Finding the biaxial strain in the (001) plane that gives Cs2MnFeS4 (Imm2) a chosen volume per atom

Aim of this experiment: find the biaxial strain in the (001) plane that brings the volume per atom of Cs2MnFeS4 (Imm2) to 28.2 Å³ (tolerance 0.1 Å³). Method: PBE, as implemented in SIESTA. For this question, only the settings -3, -2, -1 and 0 % are open to us in the runs.

The first run, at 0 %, gives 29.5 Å³. Known from physics: stretching a crystal usually gives it more volume. With the current value too high, the search moves to -2 % and obtains 28.5 Å³. The last two runs, joined by a straight line, point to roughly -2.6 %. At -3 %, the nearest setting available, the result is 28.0 Å³. The search ends without a match. The settings -3 % and -2 % are neighbours, and the target of 28.2 Å³ lies between their results, but neither result is within the tolerance. The closer of the two is -3 %, with 28.0 Å³. A straight line between the two results reaches the target at about -2.6 %.